## BN (P-6m2): the biaxial strain in the (0001) plane that gives a chosen volume per atom

The question here is the biaxial strain in the (0001) plane at which the volume per atom of BN (P-6m2) comes to 9.389 Å³, within 0.050 Å³. It is answered by calculations with rev-vdW-DF2 in VASP. Calculations can be done at -3, -1.5, 0, +1.5 and +3 % and at no other setting.

The search begins at 0 %, with a result of 8.840 Å³.

It is known that stretching a crystal usually gives it more volume. With the current value too low, the search continues at +3 %, which yields 9.380 Å³.

This is within the tolerance, and the search ends.